Al2GaB3N6 (P3m1): band gap controlled by shear strain between [11-20] and [1-100]

The band gap of Al2GaB3N6 (P3m1) is to be brought to 3.326 eV, within 0.020 eV, by varying the shear strain between [11-20] and [1-100]. Each run is an AM05 calculation in VASP 6.6.1. The crystal structures were relaxed beforehand with r2SCAN. Runs are possible only at the following settings: 0, +1.5, +3 and +4.5 %.

A first run at 0 % yields 3.496 eV. Since the first run sat at one end of the range and came out too high, only the settings on the opposite side are left. +3 % is next and gives 3.363 eV.

By a straight line through the last two points, the target lies at about +3.8 %. +4.5 % is nearest and gives 3.286 eV. The search ends without a match. Between +3 % and +4.5 % the result passes through 3.326 eV, but neither run falls within the tolerance. +3 % comes closest with 3.363 eV, and a straight line between the two results suggests about +3.7 %.